# Searching crystals that contain boron for a chosen formation energy

Here the goal is a formation energy of -1.314 eV/atom, to within 0.100 eV/atom, and the candidates are 14 crystals that contain boron. Using PBEsol in VASP, we calculate them one at a time.

From previous calculations, the candidates have these values of volume per atom:

```
candidate          volume per atom (Å³)
Al2BN3 (Cmc2_1)                    8.74
Ga3B3Sb4As2 (Cm)                  21.07
Al5BN6 (R3)                        9.61
Ni5Pd3B4 (Cm)                     10.33
Al8Ge5B (R-3m)                    20.20
TiBO3 (R-3c)                       9.24
ScBS3 (R-3c)                      18.73
CeLuB6C6 (R3m)                     9.35
Ba3GeSnB6O16 (P1)                 12.17
ScGaB2N4 (Cm)                      9.01
TbCoAgB2 (I-4m2)                  12.22
B4Sb2AsP (Cm)                     15.06
B5As2P3 (Imm2)                    12.35
GaIn4BN6 (P3)                     12.76
```

Among crystals that contain boron, a larger volume per atom has mostly gone together with a higher formation energy in earlier results. That helps decide which candidate to try. Our first calculation, for B4Sb2AsP, gives 0.140 eV/atom. The value lies above the target. A crystal with a smaller volume per atom should help, so Al2BN3 (8.74 Å³) is next, giving -1.319 eV/atom. This is the crystal we were looking for.